The density of YSc2AlN4 (Cm) should reach 4.772 g/cm³, within 0.010 g/cm³. The biaxial strain in the (100) plane needed for this is found from PBEsol calculations in VASP. Calculations are available only at the following settings: -1.5, -0.75, 0, +0.75 and +1.5 %.

Starting at -1.5 %, the value comes out as 4.886 g/cm³. Because stretching a crystal usually lowers its density and the value so far is too high, 0 % is the setting to try next. It gives 4.772 g/cm³. This is within the tolerance, which ends the search after two runs.